Calculations with LAK in VASP 6.6.1 are used to identify which of 10 films that contain silicon reaches an ionisation energy of 6.99 eV, within 0.10 eV, by taking the candidates one at a time. The structures used here were not relaxed with the same method but had been relaxed beforehand with PBEsol.

Before the search begins, it helps to recall the band gap of each candidate, which earlier calculations have already provided. These values are given in the following table.

| candidate | crystal structure | film | band gap (eV) |
|---|---|---|---|
| SiC(110) | zinc blende | 20.0 Å, H-capped | 2.4 |
| Al2SiGeO7(010) | Cm | 11.8 Å | 3.7 |
| Si3N4(0001) | P6_3/m | 5.8 Å | 2.9 |
| SiGeO4(010) | Cmmm | 12.3 Å | 3.0 |
| Si4SbN3O2(110) | – | 9 Å, Sb at the surface | 0.8 |
| SiO2(0001) | P3_121 | 9.1 Å | 4.2 |
| TiSiO4(110) | Imm2 | 4.9 Å | 0.7 |
| SiGe5(100) | Imm2 | 8.0 Å, H-capped | 1.7 |
| Si3Sn(11-20) | P3m1 | 6.0 Å, H-capped | 2.6 |
| BeSiP2(11-20) | – | 11 Å, P at the surface | 0.6 |

Among films that contain silicon, a larger band gap has mostly gone together with a higher ionisation energy in earlier results, and the search uses this to decide which candidate to try.

For the first candidate, SiGeO4(010), the ionisation energy is found to be 8.16 eV. That result is too high, so a crystal with a smaller band gap comes next: SiGe5(100), whose band gap is 1.7 eV. It gives 4.70 eV. If the last two results are joined by a straight line, the target falls at a band gap of about 2.6 eV. The nearest candidate still available is Si3Sn(11-20), at 2.6 eV, with a result of 5.35 eV. Since the value lies below the target, we turn to a crystal with a larger band gap, namely Si3N4(0001) with 2.9 eV, and obtain 6.44 eV. At this point the search comes to an end without finding the crystal it was after. Both the guiding rule and the earlier results indicate a band gap between 2.9 eV and 3.0 eV, but among the candidates not yet tried there is none whose band gap lies between these bounds. The closest of the computed values was that of Si3N4(0001), namely 6.44 eV.